The aim was to find the pressure that brings the lattice parameter a of NbSiC2 (P6_3mc) to 3.22 Å, within 0.01 Å. I calculated it with PBE in Quantum ESPRESSO. Only the settings 0, 4, 8, 12 and 16 GPa are open to calculation here.

The first run, at 16 GPa, gives 3.15 Å.

So far the value is too low. Since pressure usually shortens the lattice parameters, I moved to 8 GPa, which gives 3.18 Å.

The linear estimate from the last two runs is about −2.7 GPa. I used 0 GPa, the nearest setting available, and it gives 3.22 Å.

With this result the search is finished, after three runs in total.